### Crystals of space group Imm2 that contain nitrogen screened by density

Our candidates are 10 crystals of space group Imm2 that contain nitrogen. The goal is a density of 7.7 g/cm³, within 0.2 g/cm³. Each calculation uses PBE in the unnamed plane-wave code and covers one crystal.

The table below gives the known mean atomic mass of each candidate.

| candidate | mean atomic mass (u) |
|---|---|
| TaNb2CN2 | 67.8 |
| ZrNb2Cr2N5 | 45.1 |
| Ti3MoN2 | 44.6 |
| Ge2N2O | 37.9 |
| TaNbN2 | 75.5 |
| ZrHf2C2N | 81.0 |
| AlIn3P2N2 | 57.7 |
| Nb2CN | 53.0 |
| Sc3AlGaN5 | 30.2 |
| AlGa2N3 | 34.7 |

To choose, we use what earlier results show for crystals of space group Imm2 that contain nitrogen. Those with a higher mean atomic mass mostly have a higher density as well.

The first candidate is Sc3AlGaN5. Its density comes out as 4.7 g/cm³.

The result is too low. We move to a higher mean atomic mass and take Nb2CN (53.0 u). It gives 7.8 g/cm³.

So the search ends here, after two runs. This is the crystal we wanted.